Search over biaxial strain in the (001) plane for a set strain normal to the plane in SiGe6Sn (Cm)

This search looks for the biaxial strain in the (001) plane giving SiGe6Sn (Cm) a strain normal to the plane of -1.643 %, with a tolerance of 0.200 %. Each run is a PET-OMAD-S calculation in UPET 0.3.1. The set-up allows -3, -1.5, +1.5 and +3 % only, so any answer has to come from one of these.

We begin at -1.5 %, which gives 1.123 %. Current result too high. Physically, a crystal that is stretched in a plane usually gets thinner across it. That points towards +1.5 %, which returns -1.104 %. The last step went the right way but not far enough, so the next run is at +3 %, further on. It gives -2.223 %. No setting hits the target. +1.5 % and +3 % are neighbours and -1.643 % lies between their results, but neither is within the tolerance. Closest is +1.5 % at -1.104 %. A straight line between the two reaches -1.643 % at about +2.2 %.